The ionisation energy of HfTiS4 (single layer) was to be brought to 6.29 eV, within 0.01 eV, by choosing the biaxial strain in its plane. Each run used PBE in GPAW. Runs were possible only at 0, +1, +2 and +3 %.

The first run, at 0 %, gave 6.12 eV.

An initial value below the target, obtained at the limit of the range, left settings on only one side to try. Next was +1 %: 6.21 eV.

A straight line through the two latest runs gave about +1.9 % for the target, so the next run was at +2 %, the closest available. It gave 6.29 eV.

The tolerance was met at this point, and the search for 6.29 eV was complete.